Which pressure gives the wanted lattice parameter c for TiO2 (I4_1/amd)

Target: a lattice parameter c of 9.521 Å for TiO2 (I4_1/amd), within 0.008 Å. The setting to vary is the pressure. All runs use Buckingham in LAMMPS. Only 0, 1.5, 3 and 4.5 GPa can be used. Other settings are not available for runs.

A first calculation at 0 GPa gives 9.568 Å. So far the result is too high. Since pressure usually shortens the lattice parameters, the search moves to 3 GPa. That run gives 9.464 Å. A straight line through the last two runs reaches the target at about 1.4 GPa. The nearest available setting is 1.5 GPa. It gives 9.518 Å. The target is met. The search ends here, after three runs.